### The band gap of crystals of space group R3 that contain oxygen and the closest match to a target

Among 15 crystals of space group R3 that contain oxygen, which one reaches a band gap of 4.29 eV within 0.20 eV? PW91 calculations in FLEUR test one candidate at a time. Relaxation of the crystal structures was done first, with PBEsol.

The mean atomic mass of each candidate is already known:

| candidate | mean atomic mass (u) |
|---|---|
| ScIn3O6 | 49 |
| ScGa2InO6 | 40 |
| LuAl3O6 | 35 |
| LaLuSc2O6 | 50 |
| TiFeRuBiO6 | 51 |
| LuAlGa2O6 | 44 |
| TiFe2BiO6 | 46 |
| LaSc2InO6 | 44 |
| LaYSc2O6 | 41 |
| AlGa2InO6 | 38 |
| Mg2GeSnO6 | 34 |
| ScAlGaInO6 | 35 |
| Sc2AlGaO6 | 28 |
| NaLiNb2O6 | 31 |
| TiRu2BiO6 | 55 |

The search is guided by a trend seen in earlier results for crystals of space group R3 that contain oxygen: where the mean atomic mass is higher, the band gap is mostly smaller.

The calculation for AlGa2InO6 comes first and yields 2.70 eV. The value is too low. With a lower mean atomic mass of 31 u, NaLiNb2O6 is next and gives 3.18 eV. Since the value lies below the target, Sc2AlGaO6 is chosen next for its lower mean atomic mass of 28 u. It yields 4.30 eV. Its result meets the target of 4.29 eV within the tolerance, and the search among the crystals ends.